The lattice parameter c of TiNiGe (Pnma) was to be brought to 7.041 Å, within 0.005 Å, by choosing the pressure. Each run used PBEsol in Quantum ESPRESSO 7.5. Runs were possible only at 0, 3, 6 and 9 GPa.

Run 1 was made at 0 GPa and gave 7.071 Å. The value so far was too high. Since pressure usually shortens the lattice parameters, the next run used 6 GPa, which gave 7.009 Å. A straight line through the last two runs reached the target at about 2.9 GPa. The nearest available setting, 3 GPa, gave 7.040 Å. This was within the tolerance, and the search for 7.041 Å ended after three runs.